The question here is at which biaxial strain in the (001) plane the mean nearest-neighbour distance of NaZnF3 (Pnma) reaches 2.0697 Å, within 0.0030 Å. We answer it with r2SCAN calculations in VASP. The available settings are -3, -1.5, 0, +1.5 and +3 %, and no others can be run.

At -3 %, the first calculation gives 2.0509 Å. Given that stretching a crystal usually moves its atoms apart, and with the last value too low, the search moves on to 0 %. That run gives 2.0743 Å. We now know the target is somewhere between -3 % and 0 %. A run at -1.5 % gives 2.0613 Å. Neither -1.5 % nor 0 % gets within the tolerance, even though the target of 2.0697 Å lies between their results and no other setting sits between them. 0 % comes closest with 2.0743 Å. Drawing a straight line between the two results gives about -0.5 % for the target.